### ZrTiCr2Fe2 (Amm2): setting the density by way of the biaxial strain in the (010) plane

For ZrTiCr2Fe2 (Amm2), where does the density hit 7.211 g/cm³, to within 0.010 g/cm³, as we vary the biaxial strain in the (010) plane? We find out with PET-OMat-S in UPET. Now, runs can be done at -3, -2, -1 and 0 %, but not at any other setting.

Beginning at 0 %, the result is 7.179 g/cm³. What we have so far is too low. Physics helps here: stretching a crystal usually lowers its density. Following that, the next setting is −2 %, and it gives 7.329 g/cm³. The results at −2 % and 0 % bracket the target. Running at −1 %, between the two, gives 7.254 g/cm³. What we end up with is a target, 7.211 g/cm³, caught between −1 % and 0 %, two adjacent settings whose results both miss it by more than the tolerance. Of the two, 0 % comes closer, giving 7.179 g/cm³, and a linear estimate between them places the target at about −0.4 %.